Finding the right biaxial strain in the (110) plane for a chosen mean nearest-neighbour distance in Ba2ZrTiO6 (P4/mmm)

The goal is a mean nearest-neighbour distance of 2.1715 Å for Ba2ZrTiO6 (P4/mmm), give or take 0.0030 Å. The question is what biaxial strain in the (110) plane gets there. We use rigid-ion Morse calculations in LAMMPS to find out. Runs were possible at a fixed set of settings only. These were -3, -1.5, 0, +1.5 and +3 %.

The search begins at +1.5 %, with a result of 2.1854 Å. The search tries -1.5 % next and gets 2.1625 Å. The reason for this choice is simple. The value was too high, and stretching a crystal usually moves its atoms apart. A linear estimate puts the target at roughly -0.3 %. We try 0 %, the nearest setting, and get 2.1785 Å. Between -1.5 % and 0 % there are no other settings to try. Their results fall on either side of 2.1715 Å, but neither is close enough. The nearer one is 0 %, which gives 2.1785 Å. A straight line between the two results crosses the target at about -0.7 %.

All of these runs are collected in the table below. They appear in the order they were made.

| strain (%) | mean nearest-neighbour distance (Å) |
|---|---|
| 1.5 | 2.1854 |
| -1.5 | 2.1625 |
| 0 | 2.1785 |